### Finding the biaxial strain in the (11-20) plane that sets the mean nearest-neighbour distance of ZnTe (wurtzite)

This search looks for the biaxial strain in the (11-20) plane at which the mean nearest-neighbour distance of ZnTe (wurtzite) comes to 2.6325 Å, within 0.0030 Å. Each run uses PBEsol in GPAW. Only the values -3, -1.5, 0, +1.5 and +3 % can be sampled in the calculations.

The search begins at 0 %, which gives 2.6204 Å.

The last value was too low. It is known that stretching a crystal usually moves its atoms apart. This points to +3 % as the next setting. The run gave 2.6423 Å.

From a straight line through the last two points, the target lies at about +1.7 %. The run at +1.5 % gives 2.6309 Å.

The value is within the tolerance. No further runs are needed. The search took three runs.